### Reaching a target volume per atom in ScAl2N3 (Cm) by varying the strain along [100] under uniaxial stress

The question addressed by these SevenNet-0 calculations in SevenNet is at which strain along [100] under uniaxial stress the volume per atom of ScAl2N3 (Cm) equals 11.934 Å³, within a tolerance of 0.008 Å³. Only the settings -1.2, 0, +1.2 and +2.4 % were available for the runs.

The first run, at 0 %, gives 11.881 Å³.

At this point the result is too low. It is known that stretching a crystal usually gives it more volume. This points the search toward +1.2 %, where the value is 11.932 Å³. The value is close enough to the target, and the search ends after two runs.